Which pressure gives ZrN (rock salt) a density of 7.23 g/cm³, within 0.01 g/cm³? Runs with SevenNet-l3i5 in SevenNet 0.13.0 are carried out until this is settled. Each run must use one of the following settings: 0, 2.5, 5 and 7.5 GPa.

The run at 0 GPa serves as a starting point and gives 7.11 g/cm³. The value obtained so far is too low. Since pressure raises the density, the next run uses 5 GPa, which gives 7.26 g/cm³. Between 0 GPa and 5 GPa the value passes the target. The setting 2.5 GPa in this interval is tried next and yields 7.19 g/cm³. Since 2.5 GPa and 5 GPa are neighbouring settings whose results bracket the target of 7.23 g/cm³, and neither result is within the tolerance, no available setting satisfies the condition. The nearest result is 7.26 g/cm³, obtained with 5 GPa. By linear interpolation the target corresponds to about 3.9 GPa.